Calculations with r2SCAN+D3(BJ) in the unnamed code determine which strain along [110] under uniaxial stress brings the volume per atom of CaTiO3 (I4/mcm) to 11.06 Å³, within 0.01 Å³. The settings at which a run can be performed are -1.5, -0.75, 0, +0.75 and +1.5 %, and no intermediate values are available.

The first run, at +0.75 %, gives 11.12 Å³. 0 % is chosen next because the value so far is too high and stretching a crystal usually gives it more volume. It gives 11.07 Å³. This meets the target of 11.06 Å³ within the tolerance, and the search is complete after two runs.